Target: a minimum direct gap of 0.958 eV (tolerance 0.010 eV) for HfSn3S8 (C2/m), adjusted through the biaxial strain in the (100) plane. Method: TPSS, VASP 6.6.1. Structural relaxation was carried out beforehand with r2SCAN+D3(BJ). Within this data set, the setting takes the values 0, +0.5, +1 and +1.5 % only.

The initial calculation at +1 % yields 1.040 eV. Since the result exceeds the target and one run does not indicate the direction, a second calculation was made at 0 %. It yields 1.191 eV. From a straight line through the previous two runs, the target is expected at about +1.54 %. The next run was therefore made at +1.5 % and gives 0.964 eV. This value lies within the tolerance of the target, and the search stops here.

All runs are summarized in the table below, in the sequence in which they were carried out.

\begin{tabular}{lr}
\hline
strain (\%) & minimum direct gap (eV) \\
\hline
1 & 1.040 \\
0 & 1.191 \\
1.5 & 0.964 \\
\hline
\end{tabular}